The task is to locate the share of Al replaced by Co for which the bulk modulus of Al (fcc) equals 237 GPa, with a tolerance of 8 GPa. All runs use PBEsol in GPAW. Because the runs were restricted to 0, 25, 50, 75 and 100 %, intermediate settings are not considered here.

The search begins at 50 %, where the result is 195 GPa. Too low a value after one run leaves the direction open, so 25 % is tried next and gives 136 GPa.

A straight line through the last two runs reaches the target at about 68 %. The nearest available setting is 75 %, which gives 210 GPa. According to a linear estimate from the last two runs, the target lies at about 93 %. A run at the nearest available setting, 100 %, gives 236 GPa. The result is close enough to the target value of 237 GPa, so the search ends after four runs.